**Which of the crystals of space group R3m reaches a given minimum direct gap**

This section searches 12 crystals of space group R3m for a minimum direct gap of 1.354 eV within 0.050 eV. Each candidate is calculated in turn with optB88-vdW in VASP 6.6.1.

For each candidate, the volume per atom is already known from earlier calculations:

| candidate | volume per atom (Å³) |
|---|---|
| GeTe | 28.5 |
| GeBi2Te4 | 34.2 |
| InBN2 | 10.7 |
| ZnBiAsSe | 29.9 |
| Al2TeSe | 28.6 |
| SnBiSbTe4 | 34.1 |
| MoTe2 | 26.3 |
| WTeS | 22.0 |
| ScZnAsSe | 26.1 |
| Si3Ge | 21.1 |
| Ga2TeSe | 28.3 |
| MoO2 | 11.4 |

For crystals of space group R3m, earlier results link a larger volume per atom to a mostly smaller minimum direct gap, and the search relies on this link. Our first calculation, for GeTe, gives a minimum direct gap of 0.835 eV. This is too low, so we turn to a crystal with a smaller volume per atom: Si3Ge, with 21.1 Å³, which gives 1.071 eV. The last two results, joined by a straight line, point to a volume per atom of about 12.2 Å³. Among the candidates left, MoO2 with 11.4 Å³ is nearest, and its result is 1.360 eV. The result matches the target within the tolerance, which identifies this crystal as the one sought.